The runs below search for the biaxial strain in the (001) plane that gives HfMo2O8 (C2/c) a volume per atom of 13.375 Å³, allowing 0.030 Å³ either way. They were done with SevenNet-0 in SevenNet. Within this data set, results can only be looked up at -2, -1, 0, +1 and +2 %.

The first setting tried is 0 %, and the result is 13.438 Å³. The value so far is too high. Since stretching a crystal usually gives it more volume, the next run uses -2 %, which gives 13.126 Å³. Since the results at -2 % and 0 % lie on either side of the target, a run is made at -1 % in between. The result is 13.279 Å³. The results for -1 % and 0 % bracket the target of 13.375 Å³. These are neighbouring settings, and neither gives a result inside the tolerance. The best available is 0 %, which gives 13.438 Å³. Drawing a straight line between the two results, the target would be reached at about -0.4 %.